The target was a density of 3.942 g/cm³ for TiSiO4 (P2/c), with a tolerance of 0.020 g/cm³, and the setting to find was the pressure. All runs used SevenNet-l3i5 in SevenNet 0.13.0. The calculations could only be run at 0, 4, 8 and 16 GPa.

My first run was at 0 GPa. It gave 3.826 g/cm³. Since pressure raises the density and the current value was too low, the next run went to 4 GPa. That run gave 3.909 g/cm³. Still not far enough, though the direction was right, so I continued to 8 GPa. That gave 3.990 g/cm³. The search ended without a match. 3.942 g/cm³ lay between the results for the neighbouring settings 4 GPa and 8 GPa, yet both missed it by more than the tolerance. I reported 4 GPa, which gave 3.909 g/cm³, as the closest. Linear interpolation between the two put the target at roughly 5.6 GPa.